This section looks for the pressure that brings the volume per atom of SiGe2Sn (Pmm2) to 24.91 Å³ within 0.08 Å³. Each run is a PET-MAD-S 1.6 calculation in UPET. Runs can only be done at the following settings: 0, 1, 2, 3 and 4 GPa.

The first setting is 2 GPa, which gives 24.32 Å³.
It helps to remember that pressure lowers the volume per atom. Our value is too low, so 1 GPa is the next setting on the right side, and it gives 24.68 Å³.
A straight line through the last two runs reaches the target at about 0.4 GPa. The nearest setting available is 0 GPa, which gives 25.07 Å³.
Between 0 GPa and 1 GPa there is no further setting to try, and neither of them lands within the tolerance of the target. Of the two, 0 GPa comes closest with 25.07 Å³. If we draw a straight line between the results, 24.91 Å³ is reached at about 0.4 GPa.